# Finding the biaxial strain in the (001) plane at which BaSrZr2O6 (P4/mmm) reaches a target band gap

The question here is the biaxial strain in the (001) plane at which the band gap of BaSrZr2O6 (P4/mmm) comes to 3.16 eV, within 0.02 eV. It is answered by calculations with PBEsol in VASP. Calculations can be done at 0, +1.2, +2.4 and +3.6 % and at no other setting.

The first value, obtained at 0 %, is 3.22 eV.

A value that is too high at the outermost setting leaves a single direction open. The search therefore continues with +2.4 % and obtains 3.03 eV.

By a linear estimate from the last two runs, the target lies at about +0.8 %. The next run is at +1.2 %, the nearest available setting, and gives 3.12 eV.

Both 0 % and +1.2 % miss 3.16 eV, although the target lies between their results and no setting exists between them. The best available choice is +1.2 %, which gives 3.12 eV. A linear estimate puts the crossing near +0.7 %.